This brief records a search for the isotropic strain that brings the minimum direct gap of Ga2O3 (corundum) to 3.58 eV, to within 0.05 eV, using PBEsol as implemented in the unnamed code. Results can be obtained at -3, -2.25, -1.5, -0.75 and 0 %. Intermediate or additional settings are not available.

The first run, at 0 %, gives 2.95 eV. An extreme setting was used for the first run, and the resulting value fell short of the target. The remaining settings all lie on one side of it. Of these, -0.75 % came next and gave 3.21 eV. A straight line through the last two runs reaches the target at about -1.82 %. The nearest available setting, -1.5 %, gives 3.47 eV.

Because the previous step fell short, the search proceeds further, to -3 %. The value obtained is 3.99 eV. With the target bracketed by -3 % and -1.5 %, a setting in between, -2.25 %, is chosen. The result is 3.74 eV. The results for the adjacent settings -2.25 % and -1.5 % enclose the target of 3.58 eV, yet both lie outside the tolerance. The search thus ends without a match. The better of the two is -1.5 %, at 3.47 eV. Linear interpolation between the results indicates a crossing at about -1.81 %.